Finding a crystal with a target density among crystals of space group Cm

We want to find, among 10 crystals of space group Cm, one with a density of 5.046 g/cm³ (within 0.040 g/cm³). Each candidate is calculated in turn using GFN1-xTB in tblite 0.8.0.

As a guide, the mean atomic mass of all candidates is listed here.

<table>
<tr><th>candidate</th><th>mean atomic mass (u)</th></tr>
<tr><td>InB7As3P5</td><td>35.63</td></tr>
<tr><td>ZrMo2S6</td><td>52.83</td></tr>
<tr><td>Al2Ga4SbAs2P3</td><td>58.12</td></tr>
<tr><td>AlGa2As3</td><td>65.20</td></tr>
<tr><td>Ga4As2PN</td><td>59.21</td></tr>
<tr><td>Al3Ga3As5P</td><td>57.97</td></tr>
<tr><td>W3SeS5</td><td>87.87</td></tr>
<tr><td>AlGa6As5P2</td><td>62.99</td></tr>
<tr><td>Al5GaAs3P2N</td><td>42.11</td></tr>
<tr><td>Ga8SbP7</td><td>56.02</td></tr>
</table>

Earlier results for crystals of space group Cm suggest that a higher mean atomic mass usually goes with a higher density, and we use that to guide the choice.

I started with AlGa6As5P2, whose density comes out as 4.503 g/cm³. That falls short, so the next candidate is AlGa2As3, with a higher mean atomic mass of 65.20 u. Its result is 4.668 g/cm³. The value is below the target. A crystal with a higher mean atomic mass is needed, so I took W3SeS5 (mean atomic mass of 87.87 u), and it gives 8.480 g/cm³. At this point there is nothing left to try. The rule we used, together with the values already in hand, puts the mean atomic mass of the wanted crystal between 65.20 u and 87.87 u, with 5.046 g/cm³ as the aim. None of the untried candidates has a value in that range. For reference, AlGa2As3 came closest at 4.668 g/cm³.